Which of 10 crystals that contain indium has a volume per atom of 11.898 Å³, within 0.400 Å³? The volume per atom is calculated for one candidate at a time, with PBE+D2 in Quantum ESPRESSO.

For every candidate, the mean atomic mass is already available:

```
candidate   structure  mean atomic mass (u)
ScAl2InN4       I-4m2                 33.72
GaIn2Sb2As       Imm2                102.97
InNiPd2         F-43m                 96.59
AlIn3N4         P-43m                 53.43
InCuO2       P6_3/mmc                 52.59
Al3InN4         P-43m                 31.47
Sr2InPO6        Fm-3m                 41.70
InAlN2          P-4m2                 42.45
InBrO            Pmmn                 70.24
YInN2          P4/mmm                 57.94
```

For crystals that contain indium, those with a higher mean atomic mass mostly have a larger volume per atom. This guides the choice.

Start with YInN2. The result is 13.827 Å³. Too high. Next is InCuO2, whose mean atomic mass is lower (52.59 u). The result is 13.892 Å³. The rule of thumb did not hold for InCuO2. Its result moved away from the target. The mean atomic mass is not all that counts. The search goes on. To bring the value down, Sr2InPO6 is chosen for its lower mean atomic mass of 41.70 u. It yields 11.657 Å³. So this is the crystal we wanted. It meets 11.898 Å³.